Finding the strain along [001] under uniaxial stress that gives VRh3 (Cu3Au type) a chosen volume per atom

We look for the strain along [001] under uniaxial stress that brings the volume per atom of VRh3 (Cu3Au type) to 13.43 Å³ within 0.01 Å³, using PBEsol in GPAW. Runs are possible at 0, +0.8, +1.6 and +2.4 %, and at no other setting.

We begin with 0 %. The result is 13.34 Å³. The current result is too low. We use the fact that stretching a crystal usually gives it more volume and choose +0.8 % as the next setting. This run gives 13.39 Å³. A linear estimate puts the target at about +1.44 %. The closest available setting is +1.6 %, which yields 13.43 Å³. This matches the target 13.43 Å³ within the tolerance, so no further run is needed. The search uses three runs.